Finding the share of O replaced by F that gives SiO2 (rutile) a target distance to the site's neighbours

For SiO2 (rutile), the share of O replaced by F is varied until the distance to the site's neighbours comes to 1.99 Å within 0.02 Å. Runs use GPAW with PBE. Runs are possible only at 0, 6.25, 12.5 and 25 %.

The first run, at 0 %, gives 1.80 Å. Result of the first run, at the edge of the range: too low. The search therefore moves to the only side left and runs 12.5 %, obtaining 2.04 Å. Since the results at 0 % and 12.5 % bracket the target, 6.25 % is tried next and gives 1.99 Å. This meets the target 1.99 Å within the tolerance. The search ends here, after three runs.